Using LDA in VASP, candidates from 12 crystals that contain lithium are calculated one after another until one has a minimum direct gap of 3.214 eV, within 0.100 eV. Before these calculations, each structure was relaxed with r2SCAN.

The table gives the known mean atomic mass for every candidate.

```
candidate  structure  mean atomic mass (u)
LiGaMo2O8        P-1                    33
LiGaSe2        I-42d                    59
Li2PbF6         P321                    37
LiBiO3           R-3                    53
LiInS2         I-42d                    46
Li2GeF6         P321                    22
Li2S        P6_3/mmc                    15
LiLaO2      P6_3/mmc                    44
LiTaO3           R3c                    47
Ba2Li2CS       P-6m2                    55
Li4TiCO6          C2                    15
LiAgCl2         R-3m                    46
```

Earlier results for crystals that contain lithium show that those with a higher mean atomic mass mostly have a smaller minimum direct gap. This guides the choice here.

Calculated first, Li2GeF6 has a minimum direct gap of 6.404 eV.

Above the target. A higher mean atomic mass is tried with Ba2Li2CS (55 u), which gives 0.580 eV.

The last two results, on a straight line, call for a mean atomic mass near 40 u. Li2PbF6 comes closest with 37 u and gives 3.390 eV.

That is too high, so a crystal with a higher mean atomic mass is next: LiLaO2, at 44 u. It gives 3.277 eV.

This is the crystal that was sought, and the search ends.